# Which strain along [010] under uniaxial stress gives HfSiGe2O8 (Cmmm) the density we want

Goal: find the strain along [010] under uniaxial stress at which the density of HfSiGe2O8 (Cmmm) is 6.577 g/cm³, give or take 0.010 g/cm³. The calculations are done with PBEsol in CP2K 2026.2. Runs can only be done at the following settings: 0, +1.2, +2.4 and +3.6 %.

The first result, at 0 %, is 6.712 g/cm³. Given that stretching a crystal usually lowers its density, and with the last value too high, the search moves on to +1.2 %. That run gives 6.647 g/cm³. A straight line through the last two runs reaches the target at about +2.5 %. The nearest available setting is +2.4 %, which gives 6.578 g/cm³. That lands within the tolerance, so we are done after three runs.